The aim is to find the share of Ru replaced by Co at which the density of states near the Fermi level of TiNbRu2 (P4/mmm) reaches 0.841 states/eV per atom, within 0.020 states/eV per atom. This is determined from PBEsol calculations in VASP. Only the following settings can be computed: 25, 50, 75 and 100 %.

The first run, at 100 %, gives 1.170 states/eV per atom.

The first run used the setting at one end of the range. Its value was too high. Only settings on one side are left, so 50 % is next. It gives 0.844 states/eV per atom.

This is within the tolerance, and the search ends here.